### Li (bcc): dependence of the density on share of Li replaced by Mg

Target: a density of 0.6 g/cm³ (tolerance 0.1 g/cm³) for Li (bcc), adjusted through the share of Li replaced by Mg. Method: PBEsol, VASP. The computed settings are restricted to 0, 25, 50, 75 and 100 %.

The initial calculation at 100 % yields 1.8 g/cm³.
A value that is too high at the very end of the range leaves only the settings on one side to be tried, and the search accordingly moved to 75 %, where the result was 1.6 g/cm³.
The last step went in the right direction but not far enough, so the next run was made further on, at 50 %. It gives 1.3 g/cm³.
Moving on in the same direction to 25 % gives 0.9 g/cm³.
Drawing a straight line through the last two points places the target at about 6 %. The run at 0 %, the nearest available setting, gives 0.6 g/cm³.
This meets the target within the tolerance, so the search terminates.